It is to be determined at which thickness of a film with (001) faces the minimum direct gap of Na2S (Pnma) reaches 1.663 eV, within 0.010 eV. This is answered by calculations with PBEsol in VASP 6.6.1. The available settings are limited to 4.2, 8.3, 12.5 and 16.6 Å, and no runs are possible at other values.

Starting at 12.5 Å, the first result is 1.905 eV. Because a single run gives no indication of how the setting should be changed to lower the value, a second run is performed at 4.2 Å. The result is 1.659 eV. With this result inside the tolerance, the search is complete after two runs.